The volume per atom of 13 crystals that contain bromine is to be calculated with PET-OMat-S in UPET, one candidate at a time, until one meets 42.622 Å³ within 1.000 Å³. The mean atomic mass is already known for every candidate and is listed in the table below.

```
candidate      structure  mean atomic mass (u)
Ag2BrCl             P3m1                  82.8
CsRbSn4Br5Cl5         P1                  79.4
Cu6Br3N            Fm-3m                  63.5
Cs2PtBr6           Fm-3m                 104.5
CsBr           CsCl type                 106.4
Rb2PtBr6           Fm-3m                  93.9
Rb4CuPBr3          P-6m2                  75.1
ZrBrCl            P4/nmm                  68.9
La3MnBr3           Pm-3m                 101.6
Ni2BrN              P3m1                  52.8
LiCuBrCl              Pm                  46.5
Cu3Ag2BrCl4          R3m                  62.8
Co2BrN              P3m1                  52.9
```

Since earlier results for crystals that contain bromine show a higher mean atomic mass mostly accompanying a larger volume per atom, the search among them relied on this tendency.

1. Starting with Rb2PtBr6, the calculated volume per atom is 34.453 Å³.
2. To raise the result, we choose a crystal with a higher mean atomic mass, CsBr at 106.4 u, which gives 42.414 Å³.

That places it within the tolerance, and the search concludes after two runs.